Which biaxial strain in the (0001) plane gives Li2TaNbO6 (R3) a minimum direct gap of 4.096 eV, within 0.005 eV, is determined here by calculations with PBE in VASP 6.6.1. Runs could be performed at 0, +1, +2 and +3 % and at no other settings.

A first calculation at 0 % gives 4.116 eV.

With the first run placed at the extreme end of the range and its result too high, the search could only move in one direction. +1 % was therefore tried next, giving 4.096 eV. Since this is within the tolerance of the target value, the search was complete after two runs.